# Candidates among crystals that contain scandium with a prescribed mean nearest-neighbour distance

Among 15 crystals that contain scandium, one with a mean nearest-neighbour distance of 2.98 Å, within 0.04 Å, was searched for by calculating candidates one by one with PBEsol in VASP 6.6.1. The mean atomic mass of each candidate is already known and listed below.

| candidate | structure | mean atomic mass (u) |
|---|---|---|
| Sc2Ga2SiO8 | C2/m | 29.6 |
| ScGa2InO6 | R3 | 39.5 |
| YSc2AlN4 | R-3m | 32.7 |
| Sc2O3 | Fdd2 | 27.6 |
| Sc3AlN4 | P2_1/m | 27.2 |
| Sc2AgRh | P4/mmm | 75.2 |
| Y3Sc6GaN10 | Pm | 37.3 |
| YScP2O8 | I-4m2 | 27.0 |
| ScAl2InO6 | P-3m1 | 31.0 |
| Sc4AlGaN6 | Cmmm | 30.0 |
| YScIn4N6 | Cm | 56.4 |
| K2ScTlBr6 | Fm-3m | 80.7 |
| LaScTa2O8 | I-4 | 56.1 |
| CsLuScAsC | Pmm2 | 88.0 |
| ScZn2InO5 | P6_3/mmc | 41.2 |

Among crystals that contain scandium, a higher mean atomic mass has mostly gone with a larger mean nearest-neighbour distance in earlier results. The search was guided by this relation.

1. For Sc2O3, the first candidate, the calculated mean nearest-neighbour distance is 2.06 Å.
2. Being too low, the value calls for a higher mean atomic mass. For K2ScTlBr6, with 80.7 u, the result is 2.95 Å.

The search among crystals stopped here, with the sought crystal identified after two runs.